Target: transverse speed of sound of CdTe (zinc blende) equal to 1.458 km/s within 0.008 km/s, varying share of Te replaced by Se. Method SevenNet-l3i5, code SevenNet 0.13.0. The setting can only take the values 0, 25, 50, 75 and 100 %.

I began at 25 % and got 1.507 km/s. That is too high, and one run does not show which direction helps, so I ran 75 % as well: 1.546 km/s. That step went the wrong way, so next is 0 %, on the other side: 1.454 km/s. This meets the target within the tolerance. Total: three runs. If exactly 1.458 km/s is wanted, interpolating the runs gives roughly 1.9 %.